Finding the biaxial strain in the (001) plane that gives TiSi2C3 (I-4m2) the wanted elastic constant C11

At which biaxial strain in the (001) plane does the elastic constant C11 of TiSi2C3 (I-4m2) reach 390.47 GPa, within 3.00 GPa? To answer this, we ran PBEsol calculations in Quantum ESPRESSO. The available runs cover 0, +1, +2 and +3 %, and nothing in between or beyond.

A first calculation at 0 % comes out at 407.05 GPa. An extreme setting was tried first. The value there is too high. Only one direction is left open. Setting +2 % is run next. It yields 370.16 GPa.

From the last two runs, a linear estimate gives roughly +0.9 %. The next run is at +1 %, the nearest available, and gives 388.48 GPa. It is within the tolerance, so the search is done after three runs.